At which biaxial strain in the (001) plane does Cu3AuSn4 (C2/m) have a density of 9.13 g/cm³, within 0.01 g/cm³? The calculations below, done with PET-MAD-S 1.6 in UPET, answer this. We can only run the calculations at -2.25, -1.5, -0.75 and 0 %.

Run one, at 0 %: 9.06 g/cm³. The value so far is too low. Since stretching a crystal usually lowers its density, the next run was -0.75 %, which gave 9.13 g/cm³. The result is within the tolerance. The search is finished after two runs.